At what thickness of a hydrogen-capped film with (110) faces is the minimum direct gap of SiC (zinc blende) equal to 2.076 eV, within 0.060 eV? We settle this with PBEsol calculations in GPAW 26.7.0. For the structures, we relied on a prior relaxation with PBE. Keep in mind that the runs are limited to 4.6, 7.7, 10.8 and 13.9 Å.

The first run, at 10.8 Å, gives 1.791 eV. This lies below the target. To see which way the value moves, we run at 4.6 Å as well and get 2.763 eV. The target now lies between the results at 4.6 Å and 10.8 Å, so we try 7.7 Å, which lies in between. It gives 2.077 eV. That meets the target, so we stop after three runs.